**Thickness of a film with (110) faces needed for a given minimum direct gap in HgTe (zinc blende)**

We search for the thickness of a film with (110) faces that brings the minimum direct gap of HgTe (zinc blende) to 1.54 eV. The tolerance is 0.05 eV. All runs use r2SCAN in the unnamed plane-wave code. The settings available for runs are 4.6, 6.9, 9.2 and 11.5 Å, and no others.

The search begins with a run at 11.5 Å, which gives 0.62 eV. The first run at an extreme setting gave a value that was too low. This leaves settings on one side only. We therefore try 6.9 Å. The result is 0.99 eV. The last change was in the right direction. It was too small, so 4.6 Å comes next. It yields 1.55 eV. This result meets the target. The search stops after three runs.